The band gap of crystals that contain lead and the search for a target value

Which of 9 crystals that contain lead has a band gap of 5.161 eV, within 0.100 eV? This is found by calculations with LAK in VASP, one candidate at a time. The crystal structures were relaxed beforehand with PBE. This is a different method. For each candidate, the mean atomic mass is known in advance. The values are as follows.

```
candidate,structure,mean atomic mass (u)
BaTi2PbO6,P4/mmm,53.6
Sn3Pb4Se2S5,R3m,107.4
HgPb2TeS2,I4mm,134.5
LaGePb,P-6m2,139.6
Sr2SnPbO6,Fm-3m,59.7
CdW6PbSe6,P-6,135.5
Ca2PbF6,P-3m1,44.6
ZrSn2Pb3O9,P-3m1,72.9
AgAuPb6,R-3m,193.5
```

For crystals that contain lead, earlier results indicate that a higher mean atomic mass mostly goes with a smaller band gap. The candidates are chosen with this in mind.

1. First, BaTi2PbO6 is calculated. The result is 2.365 eV.
2. This is too low. So a crystal with a lower mean atomic mass is taken next: Ca2PbF6, with 44.6 u. It gives 5.175 eV.

This is the crystal that was looked for, and the search ends.